Calculations with PBEsol in Quantum ESPRESSO 7.5 locate the biaxial strain in the (110) plane that brings the mean nearest-neighbour distance of Ga3SbP2 (I-4m2) to 2.411 Å, within 0.002 Å. The runs are restricted to -4.5, -3, -1.5 and 0 %.

The search starts at 0 %, with 2.423 Å. It is known that stretching a crystal usually moves its atoms apart. As the value obtained so far is too high, −1.5 % is chosen next and yields 2.410 Å. The target of 2.411 Å is thus met within the tolerance. Interpolation between the runs places the exact value of 2.411 Å at about −1.38 %.